## How the biaxial strain in the (010) plane sets the volume per atom of BaSrTi2O6 (Imm2)

Using VASP 6.6.1 with PBE, we search for the biaxial strain in the (010) plane at which the volume per atom of BaSrTi2O6 (Imm2) equals 13.55 Å³ to within 0.03 Å³. We are restricted here to a fixed set of settings, namely 0, +1.2, +2.4 and +3.6 %.

A first run at 0 % gives a value of 12.93 Å³. The result is too low. Physics helps with the next choice here: stretching a crystal usually gives it more volume. Following this, we move to +2.4 %, which gives 13.35 Å³.

A straight line through the last two runs reaches the target at about +3.5 %. The nearest setting available is +3.6 %, which gives 13.56 Å³. That lies close enough to the target of 13.55 Å³, and the search is complete after three runs.

Let us collect the runs from this section in one table, keeping the order in which they were done.

```json
[
  {"strain (%)": 0, "volume per atom (Å³)": 12.93},
  {"strain (%)": 2.4, "volume per atom (Å³)": 13.35},
  {"strain (%)": 3.6, "volume per atom (Å³)": 13.56}
]
```